**Tuning the volume per atom of Ta4NbC5 (R-3m) by strain along [0001] under uniaxial stress**

Here the strain along [0001] under uniaxial stress is varied until the calculated volume per atom of Ta4NbC5 (R-3m) lies within 0.008 Å³ of 11.136 Å³. All runs use PBE in VASP 6.6.1. Runs are possible only at the following settings: -3, -2, -1 and 0 %.

The initial run is made at 0 % and returns 11.237 Å³. It is known that stretching a crystal usually gives it more volume. With the value so far too high, the workflow continues on the side this indicates and calculates -1 %, which yields 11.186 Å³.

Drawing a straight line through the two most recent results puts the target near -2.0 %, so the next run uses the closest available setting, -2 %, and obtains 11.135 Å³. The value is close enough to the target, and the workflow ends the search at this point.